### ZrTiGe (Cmcm): the biaxial strain in the (001) plane required for a given strain normal to the plane

For ZrTiGe (Cmcm), the biaxial strain in the (001) plane was sought at which the strain normal to the plane equals -0.978 %, within 0.200 %. The answer was obtained from PET-MAD-S 1.6 calculations in UPET. Calculations are restricted to the settings -2.4, -1.2, +1.2 and +2.4 %, and no others can be run.

At -1.2 %, the first run gave 0.869 %.

So far the value is too high. The next setting, +2.4 %, was picked on the side indicated by the fact that a crystal that is stretched in a plane usually gets thinner across it, and it gave -1.775 %.

From a straight line through the last two runs, the target is expected at about +1.3 %. The closest available setting is +1.2 %, and it gave -0.919 %.

The target of -0.978 % is met within the tolerance, so no further runs were needed.